# Tuning the net spin moment per atom of MnSiSb2 (P3m1) through the biaxial strain in the (0001) plane

The question addressed by these PBEsol calculations in GPAW is at which biaxial strain in the (0001) plane the net spin moment per atom of MnSiSb2 (P3m1) equals 0.87 μB, within a tolerance of 0.01 μB. Before these calculations, all structures were relaxed with LDA. Only the settings -1.5, 0, +1.5 and +3 % were available for the runs.

We start at +3 %, where the calculation yields 0.91 μB. The opening run sat at one end of the available settings, and the value it produced was too high. The remaining candidates all lie on one side, so 0 % comes next. Its result is 0.84 μB. According to a straight line through the previous two runs, the target lies at about +1.3 %. At +1.5 %, the setting closest to this, the calculation gives 0.87 μB. This is within the tolerance of the target, so the search ends here.